We search for the share of B replaced by Al that brings the lattice parameter a of BN (P-6m2) to 3.04 Å within 0.03 Å, using rVV10 in the unnamed plane-wave code. The available runs cover 0, 16.7, 50, 83.3 and 100 % and no settings in between.

We start at 0 % and obtain 2.52 Å. The search opens at the extreme end of the range, and the result there is too low. That leaves settings on one side only. We run 50 % next and obtain 2.83 Å. The linear estimate from the last two runs puts the target near 84 %. We run the closest setting, 83.3 %, and get 3.04 Å. The result lies within the tolerance, which ends the search after three runs.